At which strain along [100] under uniaxial stress does the density of ZrHfCo4Si4 (C2/m) come to 7.75 g/cm³, within 0.01 g/cm³? This question is addressed by PBEsol calculations performed with VASP. The search is restricted to the discrete settings 0, +1, +2 and +3 %.

The first calculation, at 0 %, gives 7.86 g/cm³. The result to date is too high. It is established that stretching a crystal usually lowers its density, so the search continues with +1 %, for which a value of 7.82 g/cm³ is obtained.

A linear estimate from the two latest runs gives approximately +2.8 %. Running at the nearest available setting, +3 %, yields 7.75 g/cm³. This value meets the target within the tolerance, and no further calculations are required.